Among 11 films that contain germanium, one is sought whose electron affinity equals 5.2 eV within 0.1 eV. The candidates are calculated one after the other with rSCAN in GPAW. Before these calculations, the structures were relaxed with PBEsol. The table below lists the band gap of each candidate, as obtained in earlier calculations.

\begin{tabular}{lrrr}
\hline
candidate & crystal structure & film & band gap (eV) \\
\hline
Ge4Br(111) & – & 13 Å, H-capped, Br at the surface & 0.51 \\
SiGe(110) & zinc blende & 9.8 Å, H-capped & 1.31 \\
Ge4H(111) & – & 13 Å, H-capped, H at the surface & 0.65 \\
GeS2(110) & I-42d & 9.8 Å & 2.26 \\
Si2Ge(11-20) & P3m1 & 5.9 Å, H-capped & 1.74 \\
Ge3Sn(11-20) & P3m1 & 6.2 Å, H-capped & 2.03 \\
Mg2Ge(111) & – & 11 Å, Mg at the surface & 0.78 \\
Si3GeC2(010) & Cc & 10.1 Å & 0.16 \\
Mg4Be2Ge3(111) & – & 11 Å, Be at the surface & 0.59 \\
GeTe(11-20) & R3m & 10.4 Å & 0.64 \\
BeGeAs2(11-20) & P3m1 & 9.5 Å & 0.61 \\
\hline
\end{tabular}

The choice is guided by earlier results for films that contain germanium: where the band gap is larger, the electron affinity mostly takes a smaller value.

For SiGe(110), the first candidate, the calculation gives 3.4 eV. Since the value is too low, a candidate with a smaller band gap is chosen, namely Ge4Br(111) (0.51 eV). The calculation gives 5.2 eV. This crystal therefore satisfies the condition, and the search ends after two runs.